This section determines the biaxial strain in the (001) plane at which the band gap of SiGeN2O (Cm) equals 3.693 eV to within 0.009 eV, using PBE+D3(BJ) calculations in VASP. Runs can be performed at -1.5, -1, -0.5 and 0 % and at no other settings.

A first calculation at 0 % gives 3.570 eV. The search began at an extreme of the available settings. The value obtained there was too low, which leaves only settings on one side. Of these, -0.5 % is taken next and gives 3.631 eV.

A straight line through the last two runs reaches the target at about -1.01 %. The nearest available setting, -1 %, gives 3.689 eV. With this result inside the tolerance, the search ends.